Which of 15 films with (010) faces has an ionisation energy of 5.59 eV, within 0.10 eV? To answer this, the ionisation energy is calculated candidate by candidate at the PBEsol level using VASP.

Earlier calculations provide the mean nearest-neighbour distance for every candidate, as summarised in the following table.

\begin{tabular}{lrrr}
\hline
candidate & crystal structure & film & mean nearest-neighbour distance (Å) \\
\hline
Cs2Te(010) & Pnma & 8.6 Å & 3.61 \\
ZnBi(010) & Pbca & 7.9 Å & 2.70 \\
Al2InP3(010) & Imm2 & 5.9 Å & 2.38 \\
Ti2N2O(010) & Cmc2\_1 & 9.0 Å & 1.81 \\
NaLiSb2Se4(010) & Cm & 5.7 Å & 2.60 \\
BaSeO3(010) & P2\_1/m & 8.5 Å & 1.90 \\
Al3InAs4(010) & Cm & 8.2 Å & 2.46 \\
YSc2AlN4(010) & Cm & 7.9 Å & 2.05 \\
ZnGeN2(010) & P2\_1/c & 6.4 Å & 1.84 \\
Ta2O5(010) & Pmmn & 13.0 Å & 1.93 \\
Sc4InN5(010) & Immm & 4.5 Å & 2.15 \\
AlGa3InAs5(010) & Imm2 & 8.1 Å & 2.46 \\
Ca2SnO4(010) & Pbam & 4.8 Å & 2.10 \\
Al4Sb3As(010) & Cm & 8.6 Å & 2.56 \\
SiO2(010) & Pna2\_1 & 14.1 Å & 1.60 \\
\hline
\end{tabular}

In the case of films with (010) faces, earlier work shows that a larger mean nearest-neighbour distance is largely associated with a lower ionisation energy, and the search is steered accordingly. The search starts with YSc2AlN4(010), yielding 3.31 eV. As this falls short of the target, a crystal with a smaller mean nearest-neighbour distance is chosen next: SiO2(010), with 1.60 Å, which gives 8.02 eV. A straight line through the last two results places the target at a mean nearest-neighbour distance of about 1.83 Å. Of the remaining candidates, ZnGeN2(010) (1.84 Å) comes closest and gives 5.83 eV. From a linear estimate through the last two points, the target should lie at a mean nearest-neighbour distance of approximately 1.87 Å. We therefore calculate BaSeO3(010) (1.90 Å), the nearest remaining candidate, obtaining 6.01 eV. The calculation for BaSeO3(010) runs against the rule of thumb, moving away from the target, so the mean nearest-neighbour distance cannot be the only guide. We continue with the remaining candidates. Since the result lies above the target, the next candidate should have a larger mean nearest-neighbour distance. The choice is Ta2O5(010) (1.93 Å), giving 5.63 eV. The result agrees with 5.59 eV within the tolerance, so this crystal is the one sought.